The task is to find the biaxial strain in the (001) plane that puts the Fermi velocity of FeCo (CsCl type) at 3.598 ×10⁵ m/s, with a tolerance of 0.010 ×10⁵ m/s. We calculate with PBEsol, using GPAW. The available settings are -3, -2, -1 and 0 %. There are no runs at any other setting.

The first calculation, at 0 %, yields 3.867 ×10⁵ m/s. Too high at an extreme setting means the search can only move one way. The next run uses −1 % and returns 3.815 ×10⁵ m/s.

Closer, but not there yet. Further in the same direction, at −3 %, we get 3.603 ×10⁵ m/s. That meets the target of 3.598 ×10⁵ m/s within the tolerance, which ends the search.